**Which pressure gives the wanted effective hole mass for AsS (C2/c)**

The question was which pressure brings the effective hole mass of AsS (C2/c) to 0.565 mₑ, give or take 0.006 mₑ. I answered it with rev-vdW-DF2 runs in Quantum ESPRESSO 7.5. Keep in mind that the settings are limited to 0, 1.5, 3 and 4.5 GPa.

The starting point was 0 GPa, which gave 0.688 mₑ.

The value from the first run was too high, and that run already used an extreme setting. So the search can only go one way. 3 GPa comes next and gives 0.589 mₑ.

Right direction, not far enough. I moved on to 4.5 GPa, and got 0.564 mₑ.

This lies within the tolerance of the target. The search took three runs.

Interpolating between runs, exactly 0.565 mₑ would be reached at about 4.44 GPa.